# Searching films that contain tantalum for a wanted density of states near the Fermi level

We look among 11 films that contain tantalum for one with a density of states near the Fermi level of 0.623 states/eV per atom, within 0.010 states/eV per atom. Each candidate is calculated separately with PBEsol in VASP.

The mean nearest-neighbour distance of every candidate is already known from previous calculations. The values are collected here:

| candidate | crystal structure | film | mean nearest-neighbour distance (Å) |
|---|---|---|---|
| TaNbN(11-20) | P3m1 | 7.7 Å | 2.0836 |
| HfTaSi2(11-20) | R-3m | 5.5 Å | 2.5132 |
| TaN(10-10) | P-62m | 10.5 Å | 2.0165 |
| TaRe2(110) | I4/mmm | 4.5 Å | 2.5322 |
| TaNbC2(11-20) | P-6m2 | 9.1 Å | 2.1529 |
| TaMo(110) | CsCl type | 18.1 Å | 2.7384 |
| TaNb(100) | P2_1/m | 5.6 Å | 2.6633 |
| Ti2TaWN2(110) | P4mm | 6.5 Å | 2.0373 |
| TaMoN2(100) | Imm2 | 4.3 Å | 2.0976 |
| Ta5Co9Ag6(0001) | – | 10 Å, Ag at the surface | 2.4489 |
| TiTaSi4(001) | P2/c | 4.1 Å | 2.4438 |

Earlier results for films that contain tantalum show that those with a larger mean nearest-neighbour distance mostly have a higher density of states near the Fermi level. We use this to decide which candidate to try next.

For TaRe2(110), the first crystal we calculate, the density of states near the Fermi level is 0.821 states/eV per atom.

That is too high, so the next candidate has a smaller mean nearest-neighbour distance: TaNbC2(11-20), with 2.1529 Å. It gives 0.569 states/eV per atom.

As the value falls short of the target, the next candidate is chosen with a larger mean nearest-neighbour distance. This is TiTaSi4(001) (2.4438 Å), which yields 0.629 states/eV per atom.

So this is the crystal we were looking for.